For Ag3Sn (Pmmn), the biaxial strain in the (100) plane is sought at which the in-plane stress equals -1.55 GPa within a tolerance of 0.20 GPa. The calculations use PET-OMat-S in UPET 0.3.1. At settings other than -2, -1, +1 and +2 %, no runs could be done.

At +2 %, the first calculation yields 1.40 GPa.

It is known that more stretching needs more tensile stress. With the current value too high, the search therefore moves to -1 %, where the result is -0.63 GPa.

A straight line fitted through the two latest points meets the target near -2.4 %. The closest setting available, -2 %, yields -1.68 GPa.

The result -1.68 GPa at -2 % lies within the tolerance. The search ends after three runs.